Searching films with (0001) faces for a given surface energy

This section searches 14 films with (0001) faces for a surface energy of 2.05 J/m², with a tolerance of 0.07 J/m². The calculations use MEAM in LAMMPS 22 Jul 2025 and proceed candidate by candidate. For each candidate, the mean nearest-neighbour distance is already known from previous calculations. The table below shows these values.

```json
[
  {"candidate": "Ni(0001)", "crystal structure": "hcp", "film": "14.1 Å", "mean nearest-neighbour distance (Å)": 2.476},
  {"candidate": "Cu(0001)", "crystal structure": "hcp", "film": "10.3 Å", "mean nearest-neighbour distance (Å)": 2.521},
  {"candidate": "Fe4CoNi2(0001)", "crystal structure": "R-3m", "film": "5.7 Å", "mean nearest-neighbour distance (Å)": 2.381},
  {"candidate": "LiMg2(0001)", "crystal structure": "P6_3/mmc", "film": "15.1 Å", "mean nearest-neighbour distance (Å)": 3.014},
  {"candidate": "MnFe2Ni9(0001)", "crystal structure": "P-3m1", "film": "6.1 Å", "mean nearest-neighbour distance (Å)": 2.480},
  {"candidate": "CoNi2(0001)", "crystal structure": "CdI2 type", "film": "6.0 Å", "mean nearest-neighbour distance (Å)": 2.454},
  {"candidate": "Li(0001)", "crystal structure": "hcp", "film": "7.6 Å", "mean nearest-neighbour distance (Å)": 3.020},
  {"candidate": "TiNi3(0001)", "crystal structure": "P6_3/mmc", "film": "14.4 Å", "mean nearest-neighbour distance (Å)": 2.507},
  {"candidate": "CoCu2(0001)", "crystal structure": "P-3m1", "film": "12.7 Å", "mean nearest-neighbour distance (Å)": 2.523},
  {"candidate": "Ag(0001)", "crystal structure": "hcp", "film": "9.4 Å", "mean nearest-neighbour distance (Å)": 2.838},
  {"candidate": "MnFe2(0001)", "crystal structure": "CdI2 type", "film": "7.3 Å", "mean nearest-neighbour distance (Å)": 2.408},
  {"candidate": "Rh(0001)", "crystal structure": "hcp", "film": "15.2 Å", "mean nearest-neighbour distance (Å)": 2.682},
  {"candidate": "Fe4Co(0001)", "crystal structure": "R-3m", "film": "8.2 Å", "mean nearest-neighbour distance (Å)": 2.387},
  {"candidate": "FeCo2(0001)", "crystal structure": "CdI2 type", "film": "12.3 Å", "mean nearest-neighbour distance (Å)": 2.497}
]
```

Among films with (0001) faces, a larger mean nearest-neighbour distance has in earlier results mostly gone together with a lower surface energy. The search draws on this tendency.

A first calculation for Li(0001) gives a surface energy of 0.37 J/m². The value lies below the target. A smaller mean nearest-neighbour distance is called for, and FeCo2(0001), at 2.497 Å, gives 1.91 J/m². The straight line through the previous two results points to a mean nearest-neighbour distance of about 2.449 Å. The nearest candidate left is CoNi2(0001), whose mean nearest-neighbour distance is 2.454 Å. The result is 1.58 J/m². With CoNi2(0001), the search moves away from the target. The mean nearest-neighbour distance clearly does not account for everything. We proceed nonetheless. The next candidate, Fe4CoNi2(0001), has a smaller mean nearest-neighbour distance of 2.381 Å, since the last result was too low. It gives 2.29 J/m². By a linear estimate from the last two results, the target corresponds to a mean nearest-neighbour distance near 2.406 Å. The closest remaining candidate is MnFe2(0001) (2.408 Å), which yields 2.08 J/m². This lies within the tolerance. This crystal is the one that was sought.